For NaScO2 (R-3m), the aim is a c-axis lattice thermal conductivity at 300 K of 4.21 W/(m K), within 0.08 W/(m K), and the quantity to be varied is the biaxial strain in the (0001) plane. The calculations were carried out at the PET-OMat-S level in UPET. Calculations are, however, available only at -1, 0, +1 and +2 %, so the answer must be drawn from these settings alone.

The first run, at 0 %, gives 5.30 W/(m K).

This is too high, and a single run does not show in which direction to proceed, so a second run is made at +2 %. It gives 4.17 W/(m K). This falls within the tolerance, and the search concludes after two runs.